Finding the right shear strain between [001] and [110] for the maximum zone-centre phonon frequency without LO shift of AlRu (CsCl type)

This search looks for the shear strain between [001] and [110] that gives AlRu (CsCl type) a maximum zone-centre phonon frequency without LO shift of 339.3 cm⁻¹, within 2.0 cm⁻¹. Each run is a calculation with HSE06 in the unnamed plane-wave code. The calculations could be run only at 0, +1.5, +3 and +4.5 %.

The first run, at +1.5 %, gives 327.9 cm⁻¹.

So far the value is too low. To learn which way to move, we also run at 0 %. That gives 317.1 cm⁻¹.

A linear estimate from the last two runs puts the target near +3.1 %. We run at +3 %, the nearest setting. The result is 338.9 cm⁻¹.

This result is close enough to the target of 339.3 cm⁻¹. The search is over after three runs.